Selecting a crystal from crystals of space group P4/mmm by its elastic constant C11

The task is to identify, among 11 crystals of space group P4/mmm, a crystal whose elastic constant C11 equals 402 GPa within 10 GPa. Calculations are performed with PET-MAD-S 1.6 in UPET 0.3.1 for one candidate at a time.

The starting point is the mean nearest-neighbour distance of the candidates, taken from earlier calculations and given in the following table.

| candidate | mean nearest-neighbour distance (Å) |
|---|---|
| CsRbClF | 3.129 |
| Rb2CuBiF6 | 2.353 |
| KBr2Cl | 2.696 |
| ScAs2S4I | 2.535 |
| RbIBr2 | 2.910 |
| Sc2PBr3 | 2.662 |
| LiBi | 3.188 |
| ScInN2 | 2.286 |
| RbBr2Cl | 2.731 |
| Ba2ZrPbO6 | 2.282 |
| K2TaSbO6 | 2.153 |

In earlier results for crystals of space group P4/mmm, those with a larger mean nearest-neighbour distance have mostly shown a lower elastic constant C11, and the selection of candidates relies on this. We begin with KBr2Cl, and the calculation gives 20 GPa. This is too low, so the next candidate should have a smaller mean nearest-neighbour distance. We choose K2TaSbO6, whose mean nearest-neighbour distance is 2.153 Å, and obtain 401 GPa. This crystal thus meets the target within the tolerance, which concludes the search after two runs.